At which biaxial strain in the (0001) plane does the strain normal to the plane of ScAu2BiO4 (P-3m1) equal −0.62 %, within 0.10 %? SevenNet-l3i5 calculations in SevenNet are used to answer this. Runs are available at -1.5, -0.75, +0.75 and +1.5 % and at no intermediate or further settings.

Starting at −1.5 %, the calculated value is 1.22 %.

The result so far is too high. Since a crystal that is stretched in a plane usually gets thinner across it, the next run used −0.75 %, which gave 0.60 %.

Drawing a straight line through the last two points puts the target near +0.73 %. The run at +0.75 %, the nearest available setting, gives −0.62 %.

This is sufficiently close to the target of −0.62 %, so the search ends after three runs.

The table below records each of the runs described above in the sequence in which they were carried out.

```
strain (%)  normal strain (%)
−1.5                     1.22
−0.75                    0.60
0.75                    −0.62
```